The minimum direct gap of InAs (zinc blende) as a function of thickness of a film with (110) faces

Calculations with PBE+D3 in GPAW are used to answer one question: at which thickness of a film with (110) faces does InAs (zinc blende) reach a minimum direct gap of 0.891 eV, within 0.006 eV? The atomic positions and cell shapes had already been relaxed with PBEsol. The present calculations start from those structures. The choice is restricted. Runs are possible at 4.3, 6.4, 8.6 and 10.7 Å, and not at values in between.

At 10.7 Å, the starting point, the value comes out as 0.674 eV. The opening run, at one extreme of the settings, fell short of the target. Because of this, only settings on one side are left. We try 6.4 Å next and obtain 0.887 eV. That is close enough to 0.891 eV, and we can stop here.